A maximum zone-centre phonon frequency without LO shift of 635 cm⁻¹, within 30 cm⁻¹, is the target for a search among 15 crystals of three elements. Each candidate is calculated in turn with PET-OMat-S+D3(BJ) in UPET.

For each candidate, the bulk modulus has been obtained in earlier calculations. The values are as follows.

```
candidate         bulk modulus (GPa)
ZrHf2S6 (C2/m)                    42
Hg5TeSe4 (I-4m2)                  46
GaAlSb2 (Cm)                      50
MgMnTe2 (P3m1)                    39
GaIn3Se4 (Cm)                     28
Al6MoO12 (R-3)                   224
Al7Sb3As4 (R3m)                   63
Zr3Ge3N8 (R3)                     58
TaGaC2 (P6_3mc)                  159
Si3Ge3N8 (R3)                    224
Zn6TeS5 (C2)                      70
GaInN2 (P3m1)                    143
GaInSe3 (R3m)                     38
Bi2I5Br (Cm)                      10
Zn2HgS3 (R3m)                     68
```

The choice is guided by earlier results for crystals of three elements, in which a higher bulk modulus mostly came with a higher maximum zone-centre phonon frequency without LO shift.

1. Calculation of the first candidate, Bi2I5Br, yields 145 cm⁻¹.
2. A higher bulk modulus is sought because the last value is too low. The candidate TaGaC2 (159 GPa) is taken and gives 798 cm⁻¹.
3. A linear estimate from the last two results places the target at a bulk modulus near 122 GPa. The closest remaining candidate is GaInN2, at 143 GPa, which yields 641 cm⁻¹.

The target of 635 cm⁻¹ is met, so this is the crystal that was looked for.